Matching a required shear modulus within a set of crystals of space group R-3m

We are looking for a shear modulus of 84.89 GPa, within 3.00 GPa, among 10 crystals of space group R-3m. The shear modulus is calculated for one crystal at a time, with MACE-MPA-0+D3(BJ) in MACE 0.3.16.

The table below lists the volume per atom of each candidate, known from earlier calculations.

```json
[
  {"candidate": "Hf5SiN8", "volume per atom (Å³)": 12.15},
  {"candidate": "SiC5N8", "volume per atom (Å³)": 6.61},
  {"candidate": "Cs2ZnS2O6", "volume per atom (Å³)": 17.16},
  {"candidate": "Mg2TeSe", "volume per atom (Å³)": 22.47},
  {"candidate": "MgZnO2", "volume per atom (Å³)": 9.67},
  {"candidate": "Li7Cu2N3", "volume per atom (Å³)": 10.50},
  {"candidate": "SrCaO2", "volume per atom (Å³)": 15.37},
  {"candidate": "CaZn3O4", "volume per atom (Å³)": 10.83},
  {"candidate": "Y2AlIn2N5", "volume per atom (Å³)": 12.46},
  {"candidate": "GaS", "volume per atom (Å³)": 22.07}
]
```

This trend holds for crystals of space group R-3m in earlier results: a larger volume per atom mostly comes with a lower shear modulus. It helps us decide which candidate to try.

Our first calculation is for SrCaO2, and it gives a shear modulus of 68.60 GPa.

Being below the target, the result points to a smaller volume per atom. For Y2AlIn2N5 (volume per atom 12.46 Å³), the calculation gave 86.18 GPa.

The result is close enough, so the search can stop here with this crystal.